A crystal with a transverse speed of sound of 4.922 km/s, within 0.100 km/s, was sought among 12 crystals that contain vanadium. The transverse speed of sound was calculated for one candidate after another with PET-OMat-S in UPET.

Below, each candidate is given with its mean atomic mass, which was known in advance.

\begin{tabular}{lrr}
\hline
candidate & structure & mean atomic mass (u) \\
\hline
VCo4Mo & C2/m & 64 \\
TiVO4 & Pc & 27 \\
ScVB2 & P2\_1/m & 29 \\
Zr2VC3 & Immm & 45 \\
VGaCo2 & Pm-3m & 60 \\
VMoN2 & Imm2 & 44 \\
Zr2HfVN4 & C2/m & 58 \\
MgVAs2 & P6\_3/mmc & 56 \\
Nb3VWC5 & R3m & 57 \\
V2FePd & P4/mmm & 66 \\
V2Mo8Si3Ge3 & C2 & 73 \\
Ti2VSiC4 & P3m1 & 28 \\
\hline
\end{tabular}

Earlier results for crystals that contain vanadium show that those with a higher mean atomic mass mostly have a lower transverse speed of sound, and this was used to guide the choice of candidates.

1. The first calculation was done for ScVB2 and gave a transverse speed of sound of 5.599 km/s.
2. The result exceeded the target, and VMoN2, whose mean atomic mass was 44 u, was chosen for its higher mean atomic mass. It gave 5.194 km/s.
3. The last two results, joined by a straight line, reach the target at a mean atomic mass of about 54 u. The candidate nearest to this, MgVAs2 (56 u), gave 2.739 km/s.
4. By a linear estimate through the last two results, the target lies at a mean atomic mass of about 45 u. Among the remaining candidates, Zr2VC3 is closest, at 45 u, and gave 4.912 km/s.

A value of 4.912 km/s was obtained for Zr2VC3, which meets the target of 4.922 km/s. Four runs were needed in all.